The question is at which strain along [0001] under uniaxial stress the uniaxial stress of CdHgSeS (P3m1) reaches -0.3 GPa, within 0.1 GPa. Calculations with PBEsol+D3 in SIESTA 5.4.2 answer it. The only settings that can be computed are -1.6, -0.8, +0.8 and +1.6 %.

At +1.6 %, the first run gives 0.9 GPa. The current value is too high. From physics, more stretching needs more tensile stress. The search therefore moves to +0.8 %. This run gives 0.4 GPa. Drawing a straight line through the last two results gives about -0.32 % for the target. The nearest setting available is -0.8 %. It yields -0.4 GPa. That meets the target of -0.3 GPa. No further runs are needed.